### Which of the crystals of two elements has the electronic permittivity I want?

The task: find among 14 crystals of two elements one whose electronic permittivity is 4.8, within 0.3. I worked through the candidates one at a time with PBE in the unnamed plane-wave code. For each candidate, the band gap is known from earlier calculations. Here are the values.

\begin{tabular}{lr}
\hline
candidate & band gap (eV) \\
\hline
Al2S3 (P6\_1) & 3.1 \\
BeO (P4\_2/mnm) & 7.1 \\
ZnF2 (rutile) & 3.5 \\
SrCl2 (fluorite) & 5.2 \\
GaN (NiAs type) & 1.1 \\
SiO2 (P4\_12\_12) & 5.5 \\
SnF2 (P4\_12\_12) & 3.3 \\
AgI (wurtzite) & 1.4 \\
NaF (rock salt) & 6.1 \\
Ge3N4 (P31c) & 1.9 \\
SrF2 (fluorite) & 6.8 \\
Ga2Te5 (I4/m) & 1.0 \\
TiO2 (I4\_1/amd) & 2.1 \\
InF3 (R-3c) & 4.0 \\
\hline
\end{tabular}

Among crystals of two elements, earlier results suggest that a larger band gap mostly goes with a lower electronic permittivity. That gave me a way to choose.

The first candidate is ZnF2, and its electronic permittivity comes out as 2.6.

That is too low, so next comes a crystal with a smaller band gap: Ge3N4, with 1.9 eV. It gives 5.3.

Drawing a straight line through the last two results, I expect the target near a band gap of 2.2 eV. The closest candidate left is TiO2, at 2.1 eV, which gives 6.7.

With TiO2, the value went the wrong way despite the rule of thumb. Clearly the band gap is not the whole story, and the search continues. Since the value is too high, I chose SnF2, with a band gap of 3.3 eV, which is larger. The result is 3.2.

By a straight line through the last two points, the target should lie at a band gap near 2.8 eV. I chose Al2S3 (3.1 eV) and got 4.9.

That value is what I was looking for, so the search ends with this crystal.